## Tuning the volume per atom of NbN (NiAs type) by biaxial strain in the (0001) plane

At what biaxial strain in the (0001) plane does NbN (NiAs type) have a volume per atom of 10.953 Å³, within 0.050 Å³? Calculations with PET-MAD-S 1.6 in UPET answer this. Runs exist for -2.4, -1.2, 0, +1.2 and +2.4 % only.

The first run, at +2.4 %, gives 11.153 Å³. It is known that stretching a crystal usually gives it more volume. With the current value too high, the next run uses +1.2 % and yields 10.939 Å³.

The search is complete after two runs, since the result lies within the tolerance. By interpolation, the setting for exactly 10.953 Å³ is about +1.28 %.